This page records a search among 12 crystals that contain magnesium for an effective hole mass of 0.44 mₑ, with a tolerance of 0.07 mₑ. Each candidate is calculated in turn with LDA in CP2K. Earlier calculations provide the band gap for every candidate, shown here.

```
candidate,band gap (eV)
Mg3Pb5Te6Se2 (Cm),0.564
Mg7HgSe2S6 (Cm),1.750
Mg3Cd2Se2S3 (R3m),1.593
MgZnBrN (R3m),1.184
MgZnGe2O6 (R3),3.157
MgAlGaO4 (R3m),2.969
Mg2ZnCd3Se2S4 (P3m1),1.347
MgAlGa3CdS8 (R3m),1.387
MgS (P4_2/mnm),3.110
MgSiAs2 (Pna2_1),1.474
MgCN2 (R-3m),3.691
MgZnCd2S4 (R3m),1.374
```

The choice is guided by earlier results for crystals that contain magnesium, in which candidates with a larger band gap mostly have a larger effective hole mass.

We start with MgAlGaO4, which gives 1.05 mₑ. Too high, then, so we look for a smaller band gap and pick Mg7HgSe2S6 (1.750 eV). The result is 0.60 mₑ. The last two results, taken on a straight line, reach the target at a band gap of approximately 1.317 eV. The candidate closest to this value is Mg2ZnCd3Se2S4 (1.347 eV), for which the result is 0.34 mₑ. The linear estimate from the last two results is a band gap of about 1.502 eV. The closest remaining candidate is MgSiAs2, at 1.474 eV, which gives 0.28 mₑ. With MgSiAs2, the result moves further from the target rather than closer, so the band gap alone cannot guide the search. We keep going. Since the value is too low, a crystal with a larger band gap comes next. That is Mg3Cd2Se2S3, at 1.593 eV, and it yields 0.46 mₑ. The result meets the target of 0.44 mₑ, so this is the crystal we wanted.